In this example we had 13 crystals of three elements and wanted to find one with a mean nearest-neighbour distance of 2.1284 Å, within 0.0400 Å. We calculated the mean nearest-neighbour distance with PET-OMat-S in UPET, one candidate at a time. To guide the search, we used the mean atomic mass, which was already known for all candidates. The table below gives it.

| candidate | structure | mean atomic mass (u) |
|---|---|---|
| KAuS5 | Ibam | 56.6 |
| FeMoAs2 | Pmn2_1 | 75.4 |
| Sc2ZnSe4 | spinel | 67.3 |
| ZnSnO2 | P-4m2 | 54.0 |
| HgPb5S6 | P-6m2 | 119.1 |
| NiRuMo6 | Pm-3 | 91.9 |
| V6PN2 | P312 | 40.5 |
| AuSbS2 | R-3m | 95.7 |
| Sn2TeS | C2/m | 99.3 |
| Si6SnC | Cm | 37.4 |
| AlGaO3 | R-3 | 28.9 |
| Ti2MnBe | Heusler | 39.9 |
| MnWO4 | P2/c | 50.5 |

Among crystals of three elements, a higher mean atomic mass had mostly gone together with a larger mean nearest-neighbour distance in earlier results. This pattern helped us decide which candidate to try.

The first candidate was NiRuMo6, and its mean nearest-neighbour distance came out as 2.5175 Å.

Since the value was too high, the next candidate needed a lower mean atomic mass. We took KAuS5 (56.6 u), which gave 2.3013 Å.

We were above the target. Following the rule of thumb, we tried V6PN2, whose mean atomic mass of 40.5 u is lower. The result was 2.0441 Å.

We drew a straight line through the last two results. It reached the target at a mean atomic mass of about 45.8 u, so we took MnWO4, the closest remaining candidate at 50.5 u. It gave 1.9347 Å.

Against the rule of thumb, MnWO4 took us further from the target. This showed that the mean atomic mass alone did not decide the result, and the search went on. We were below the target. Following the rule of thumb, we tried ZnSnO2, whose mean atomic mass of 54.0 u is higher. The result was 2.1152 Å.

The value lay within the tolerance, so this crystal was the one, and the search was complete after five runs.